### Matching a wanted maximum zone-centre phonon frequency without LO shift within crystals that contain selenium

We look for a crystal with a maximum zone-centre phonon frequency without LO shift of 276.49 cm⁻¹, give or take 8.00 cm⁻¹, among 11 crystals that contain selenium. Each candidate is calculated in turn with PBE+D3(BJ) in the unnamed code. The table below gives the mean nearest-neighbour distance for each candidate, taken from earlier calculations.

| candidate | mean nearest-neighbour distance (Å) |
|---|---|
| Al8Se5S3 (P3m1) | 2.400 |
| GaInSe3 (R3m) | 2.514 |
| In4Se3S (P3m1) | 2.629 |
| InSbTeSe2 (R3m) | 2.853 |
| AlCuSe2 (R-3m) | 2.325 |
| HfTiSe4 (P-3m1) | 2.608 |
| Ti4Te3Se3S2 (P3m1) | 2.562 |
| ZrPtSe4 (P2/c) | 2.567 |
| W3SeS5 (Cm) | 2.420 |
| W4SeS7 (R3m) | 2.418 |
| Al4Se3S (P3m1) | 2.418 |

In crystals that contain selenium, as earlier results show, the maximum zone-centre phonon frequency without LO shift mostly decreases as the mean nearest-neighbour distance becomes larger. This served as our guide in the search.

The first candidate is Ti4Te3Se3S2, and its maximum zone-centre phonon frequency without LO shift comes out as 363.49 cm⁻¹.

Too high, so we move to a larger mean nearest-neighbour distance. The candidate In4Se3S has 2.629 Å and gives 258.66 cm⁻¹.

A linear estimate from the last two results gives a mean nearest-neighbour distance of about 2.618 Å. The closest remaining candidate is HfTiSe4, at 2.608 Å. It gives 288.65 cm⁻¹.

After three runs, the search ends without a match. The results so far and the rule that guided the search both point to a wanted crystal with a mean nearest-neighbour distance between 2.608 Å and 2.629 Å, but none of the candidates not yet tried falls in that range. The closest result was that of HfTiSe4, at 288.65 cm⁻¹.